Which of these 9 crystals of space group R-3m has a longitudinal speed of sound of 3.5 km/s, within 0.2 km/s? We calculate the longitudinal speed of sound one candidate at a time with PBEsol in VASP 6.6.1.

Here is the volume per atom of every candidate, as found in earlier calculations.

| candidate | volume per atom (Å³) |
|---|---|
| ZrTa2B6 | 9.34 |
| Zn2Al3GaO8 | 9.71 |
| ZrV2B6 | 8.56 |
| Hf2Ni3S2 | 14.13 |
| InAuS2 | 23.48 |
| ZrNb2B6 | 9.40 |
| HfTi2B6 | 8.89 |
| NaLuS2 | 21.16 |
| KScTe2 | 31.40 |

We lean on earlier results for crystals of space group R-3m, in which a larger volume per atom mostly goes together with a lower longitudinal speed of sound.

First up is ZrV2B6, with a longitudinal speed of sound of 10.1 km/s.

To bring the value down to the target, we chose a crystal with a larger volume per atom, namely InAuS2 at 23.48 Å³. The result is 3.6 km/s.

This crystal meets the target of 3.5 km/s, which completes the search.